Our aim is to tune the pressure until the lattice parameter a of Mg4ZnCdO6 (P2/m) equals 5.131 Å within 0.007 Å, with every step computed using PBEsol in VASP 6.6.1. In answering it, we can draw only on calculations at 0, 4, 8, 12 and 16 GPa, the settings at which runs are possible.

At 0 GPa, the initial run gives a value of 5.286 Å. The result up to this point is too high. It is known that pressure usually shortens the lattice parameters, so the setting has to be shifted accordingly, and with 8 GPa the calculation gives 5.204 Å. A straight line through the last two runs reaches the target at about 15.1 GPa. The nearest available setting is 16 GPa, and there the result is 5.136 Å. Since this is within the tolerance, no further runs are needed, and the search ends after three runs.